A search over titanium-doped crystals that contain sulfur for a given change in volume per atom

Among 10 titanium-doped crystals that contain sulfur, one is sought with a change in volume per atom of −2.09 %, within 0.10 %. Since each change in volume per atom must be calculated with PBEsol in VASP 6.6.1, the candidates are taken one by one.

The following table gives the distance to the site's neighbours of the candidates, as obtained in earlier calculations.

| candidate | crystal structure | defect | mean distance to neighbours (Å) |
|---|---|---|---|
| ScCuTeS | Pmm2 | Ti-doped, cell of 32 atoms | 2.332 |
| AlInS3 | R3c | Ti-doped, cell of 30 atoms | 2.464 |
| ZnS | P6_3mc | Ti-doped, cell of 36 atoms | 2.392 |
| Y2MgS4 | spinel | Ti-doped, cell of 28 atoms | 2.513 |
| AgGaS2 | I-42d | Ti-doped, cell of 32 atoms | 2.322 |
| ZrSiS | P4/nmm | Ti-doped, −2.4% biaxial strain in the (001) plane, cell of 24 atoms | 2.656 |
| LiCrS2 | C2/m | Ti-doped, cell of 32 atoms | 2.429 |
| HfSiS | P4/nmm | Ti-doped, −1% biaxial strain in the (001) plane, cell of 24 atoms | 2.652 |
| Ni3Sn2S2 | R-3m | Ti-doped, cell of 28 atoms | 2.674 |
| AlAgS2 | I-42d | Ti-doped, cell of 32 atoms | 2.332 |

Among titanium-doped crystals that contain sulfur, a larger distance to the site's neighbours has mostly been found together with a smaller change in volume per atom in earlier results. The search makes use of this.

1. The first candidate is Ti-doped ScCuTeS, and its change in volume per atom comes out as −0.91 %.
2. The result exceeds the target. The next candidate therefore has a larger distance to the site's neighbours: Ti-doped LiCrS2 (2.429 Å), which gives 0.08 %.
3. The calculation for Ti-doped LiCrS2 does not follow the rule of thumb, since it moved away from the target. The distance to the site's neighbours alone is therefore not decisive, and the search continues. Since the value lies above the target, Ti-doped ZrSiS follows, with its larger distance to the site's neighbours of 2.656 Å. It yields −0.86 %.
4. Too high. We move to a larger distance to the site's neighbours and take Ti-doped Ni3Sn2S2, whose distance to the site's neighbours is 2.674 Å. The result is −2.05 %.

This crystal is therefore the one that was sought, and the search ends here.